## Determination of the shear strain between [100] and [010] required for a target mean nearest-neighbour distance in Co4Si3Ge (P2_1)

The shear strain between [100] and [010] at which the mean nearest-neighbour distance of Co4Si3Ge (P2_1) reaches 2.3774 Å, within 0.0005 Å, was determined from GFN1-xTB calculations performed with tblite. The search is limited to the values 0, +2.25, +4.5 and +6.75 %, at which calculations can be performed.

A first run at +6.75 % gave 2.3669 Å.
The first run was performed at an end of the range of settings and fell short of the target. The remaining candidates therefore lay on one side only, and the calculation was repeated with +4.5 %, giving 2.3719 Å.
Linear estimation from the last two runs gives approximately +2.0 %. The calculation was therefore performed at +2.25 %, the nearest setting available, and gave 2.3758 Å.
Since the previous change was insufficient though correct in direction, the next run was made further on, at 0 %, yielding 2.3773 Å.
With this value, the target is reproduced within the tolerance, and the search was terminated.